Choosing the pressure for a target Drude plasma energy in Ta (bcc)

Our goal here: a Drude plasma energy of 9.246 eV for Ta (bcc), within 0.040 eV, by choosing the right pressure. All runs are done with PBEsol in Elk. The crystal structures had been relaxed with PBE before these calculations. The available settings are 0, 5, 10 and 20 GPa. Nothing in between can be computed.

At 20 GPa, our first calculation gives 9.664 eV.

The first run, at the outermost setting, gave a value that is too high. With that, the search can only move in one direction. Next comes 10 GPa, with a result of 9.261 eV.

This is within the tolerance of the target, so the search stops here.